## Which pressure yields the wanted change in volume per atom in Cu2HgSiS4 (I-42m)

Which pressure gives Cu2HgSiS4 (I-42m) a change in volume per atom of -6.1 %? A deviation of up to 0.3 % is accepted. The change in volume per atom is calculated with r2SCAN in VASP 6.6.1. Calculations can be done for 2, 4, 6 and 8 GPa and for no other setting.

Start at 8 GPa. This gives -7.8 %.

The result is too low, and the first run sat at the edge of the range. So only one direction is left. Running 6 GPa gives -6.2 %. This meets the target, -6.1 %, within the tolerance. The search took two runs.